The question addressed here is which biaxial strain in the (0001) plane gives MgCd2Te3 (P3m1) a band gap of 1.152 eV, to within 0.002 eV. Runs are carried out with PBE in FLEUR. Prior to these calculations, all structures had been relaxed using PBEsol. The available runs are restricted to -1, 0, +1 and +2 %.

At 0 %, the starting point, the result is 1.148 eV.

The value is too low. With only one point there is no indication of direction, so a second run follows at +2 %, giving 0.983 eV.

Reversing direction after a step the wrong way, a run at -1 % gives 1.157 eV.

The target of 1.152 eV falls between the results for -1 % and 0 %, two neighbouring settings, and outside the tolerance of both. The search therefore closes with no setting found. The nearest result is 1.148 eV, from 0 %, and a straight-line estimate places the target at about -0.4 %.